## Finding the pressure that gives CdTe (zinc blende) the wanted volume per atom

To find the pressure that brings the volume per atom of CdTe (zinc blende) to 31.4 Å³, within a tolerance of 0.3 Å³, a sequence of Stillinger-Weber calculations was run with LAMMPS. In practice this question can only be addressed at 0, 1.5, 3 and 6 GPa, since these are the only settings at which runs are possible.

A calculation at 0 GPa provides the starting value of 34.4 Å³. The result so far was too high, and since pressure lowers the volume per atom, the next run used 1.5 GPa, which gave 32.8 Å³.

The last two results, joined by a straight line, point to a setting of about 2.8 GPa. The nearest one, 3 GPa, gives 31.4 Å³. This value is within the tolerance of the target, so no further runs were needed, and the search was complete after three runs.